Goal of this workflow: a mean nearest-neighbour distance of 1.549 Å (within 0.001 Å) for AlB3PN3 (Imm2), reached by adjusting the pressure. Each run is a GFN1-xTB calculation in tblite. Only the following settings are available for runs: 0, 1.5, 3, 4.5 and 6 GPa.

We start at 0 GPa and get 1.559 Å.

We know that pressure usually brings the atoms closer together. With the current value too high, the workflow steps to 3 GPa and obtains 1.554 Å.

A linear estimate from the last two runs suggests 6.0 GPa. The nearest setting on offer is 6 GPa, and it gives 1.549 Å.

This meets the target within the tolerance. The search took three runs in total.